Biaxial strain in the (001) plane needed for a target volume per atom in CdCO (I2_12_12_1)

Task: find the biaxial strain in the (001) plane at which the volume per atom of CdCO (I2_12_12_1) reaches 17.85 Å³, within 0.03 Å³. Calculations with PBEsol in VASP 6.6.1. Runs are available only at 0, +1, +2 and +3 %.

The first calculation, at 0 %, gives 17.26 Å³.

+1 % was chosen next because stretching a crystal usually gives it more volume and the value so far is too low. It gives 17.46 Å³.

From a linear fit to the last two runs, target near +3.0 %. Closest setting +3 % gives 17.86 Å³.

This is within the tolerance around the target of 17.85 Å³, so the search ends here after three runs.